This part records a search among 11 crystals that contain nickel for a density of states at the Fermi level of 0.86 states/eV per atom, within 0.04 states/eV per atom. Each candidate was calculated on its own with PBEsol in VASP. I took the crystal structures as relaxed with PBE and did not relax them again.

For all candidates the mean atomic mass was known beforehand, as listed here.

```
candidate   structure  mean atomic mass (u)
Al2GaNi2Pt       Cmmm                  72.7
Nb2NiWMo4      P4/mmm                 101.5
Ni6Si2B         P-62m                  46.6
Ti2NiSn          Ama2                  68.3
Fe5Co3Ni2        Cmmm                  57.3
Hf3CoNi2P3       Amm2                  89.4
NiPd             R-3m                  82.6
Mn2NiSn          Ama2                  71.8
Fe4Ni            C2/m                  56.4
CoNiSi4          R-3m                  38.3
Co3Ni2Pd5        Cmmm                  82.6
```

Earlier results show that, among crystals that contain nickel, a higher mean atomic mass mostly goes with a higher density of states at the Fermi level. This guided which candidate I tried next. First I calculated NiPd and got 1.75 states/eV per atom. The result was above the target, so the next run was Ni6Si2B, with its lower mean atomic mass of 46.6 u. It gave 0.45 states/eV per atom. A straight line through the last two results puts the target at a mean atomic mass of about 58.0 u. Of the candidates left, Fe5Co3Ni2 comes nearest with 57.3 u, and it gave 1.09 states/eV per atom. The last two results place the target at a mean atomic mass of about 53.5 u on a straight line. Nearest among the remaining crystals is Fe4Ni (56.4 u), which gave 0.88 states/eV per atom. Since this result is within the tolerance, I stopped here. This is the crystal the search was for.